Among 11 crystals of space group Cmmm, we look for a volume per atom of 16.860 Å³, within 0.500 Å³, and run PBE in VASP on one candidate at a time.

The known mean atomic mass of all candidates appears in the table below.

```
candidate	mean atomic mass (u)
CaMgF4	23.4
Nd3Cr11B4	58.2
TmNiSn4	117.1
LaNbO4	49.3
HfTeO4	61.7
CdSnTe2	121.6
Zr2Hf2CN3	74.2
CaMn2O3	33.0
TiVGe2	61.0
NaBiS2	74.0
RuSnSe4	89.3
```

Earlier results for crystals of space group Cmmm show that those with a higher mean atomic mass mostly have a larger volume per atom. This guides the choice of candidates.

We begin with Zr2Hf2CN3, which gives 12.133 Å³.

The value falls short, so we move to CdSnTe2, with a higher mean atomic mass of 121.6 u. It returns 30.629 Å³.

From a linear estimate, the target lies at a mean atomic mass of about 86.3 u. Among the candidates left, RuSnSe4 is closest with 89.3 u, giving 24.666 Å³.

The screening stops at this point. For the target of 16.860 Å³, the results so far and the guiding rule call for a mean atomic mass between 74.2 u and 89.3 u. None of the candidates still untried lies in that interval. Of the crystals computed, Zr2Hf2CN3 comes closest, with 12.133 Å³.